Among 10 crystals of space group Pm, one with a density of 7.2 g/cm³ within 0.1 g/cm³ is searched for. Each candidate is calculated in turn with PBEsol using CP2K. For each candidate, the known mean atomic mass is given in the following table.

| candidate | mean atomic mass (u) |
|---|---|
| In4CuAg3S8 | 68.9 |
| LaLu2YO6 | 67.4 |
| Al4PN3 | 22.6 |
| Si5Ge2SnC4 | 37.7 |
| HfSi3GeSnN8 | 40.4 |
| HfTi2NiSi4 | 55.7 |
| ZrHfTi2Si4 | 59.7 |
| V3PtSi4 | 57.5 |
| Ti4Ni3PtSi4 | 56.2 |
| Ni6PdIrSi8 | 54.7 |

In choosing among the candidates, use is made of the observation that, for crystals of space group Pm, a higher mean atomic mass mostly goes with a higher density.

For Ti4Ni3PtSi4, the first candidate, the density comes out as 7.0 g/cm³.

The result is too low. V3PtSi4, whose mean atomic mass is higher at 57.5 u, follows and gives 7.2 g/cm³.

This crystal is therefore the one that was sought, and the search ends.